Using PET-OMat-S in UPET, we look for the biaxial strain in the (001) plane that brings the mean nearest-neighbour distance of Al9Pt2 (P2_1/c) to 2.588 Å, with a tolerance of 0.001 Å. The available settings are limited to 0, +0.75, +1.5 and +2.25 %.

Starting at +2.25 %, the result is 2.596 Å. Our current value is too high, and stretching a crystal usually moves its atoms apart. The search therefore moves to +0.75 %, which gives 2.581 Å. The last two runs, joined by a straight line, put the target at roughly +1.45 %. At +1.5 %, the closest setting to that, the result is 2.588 Å. The result is close enough to the target, so we are done after three runs.